# Band gap of CdCl2 (R-3m) as a function of number of layers

At what number of layers does the band gap of CdCl2 (R-3m) reach 4.06 eV, within 0.03 eV? Calculations with PBEsol+D3(BJ) in GPAW are used to answer this. The crystal structures were relaxed beforehand with r2SCAN+D3(BJ). Calculations are available only at 1, 2, 3 and 5 layers.

The first run, at 3 layers, gives 3.65 eV.

The value is below the target. Since a single run gives no direction, a second run follows at 1 layer, with 4.05 eV.

The target value 4.06 eV is reached within the tolerance, which ends the search.